Determination of the share of Si replaced by Ge at which Si3N4 (I-43d) reaches a specified band gap

This entry records the search for the share of Si replaced by Ge at which the band gap of Si3N4 (I-43d) reaches 2.101 eV, within 0.100 eV. Each run is a PBEsol calculation performed in GPAW. Calculations are available only at the following settings: 0, 16.7, 66.7, 83.3 and 100 %.

A first calculation at 0 % returns 3.935 eV. At the extreme setting used first, the value was too high. This leaves only the settings on one side to be tried. The run at 66.7 % gives 2.477 eV. A linear estimate based on the last two results places the target near 84 %. The closest setting that can be used is 83.3 %, and it yields 2.125 eV. The deviation from the target is within the tolerance, and the search stops here.